**Search over biaxial strain in the (001) plane for a chosen minimum direct gap of ZrSiO4 (I-4m2)**

Aim of these runs: find the biaxial strain in the (001) plane at which the minimum direct gap of ZrSiO4 (I-4m2) comes to 3.36 eV within 0.01 eV. Method: PBE, program: VASP. The settings available to me are -3.6, -2.4, -1.2 and 0 %, and no others.

At 0 % the first run gives 3.47 eV. My first run was at one end of the range of settings, and its value came out too high. That leaves only settings on one side, so I ran -2.4 % next. It gives 3.36 eV. That is within the tolerance, so I stop here after two runs.